Search over pressure for a target mean nearest-neighbour distance of CoPtO2 (R-3m)

The question addressed was at what pressure the mean nearest-neighbour distance of CoPtO2 (R-3m) would be 1.8957 Å, with a tolerance of 0.0010 Å. It was answered by a series of r2SCAN calculations in GPAW. Runs were possible only at the following settings: 0, 5, 10 and 15 GPa.

At 5 GPa, the initial calculation yielded 1.9142 Å.

The current value was too high, and because pressure usually brings the atoms closer together, the search turned to the side this implied. At 10 GPa the result was 1.9044 Å.

From a linear estimate based on the last two runs, the target was expected at about 14.4 GPa. The next run, at 15 GPa, gave 1.8955 Å.

As this was within the tolerance, the search stopped at that point.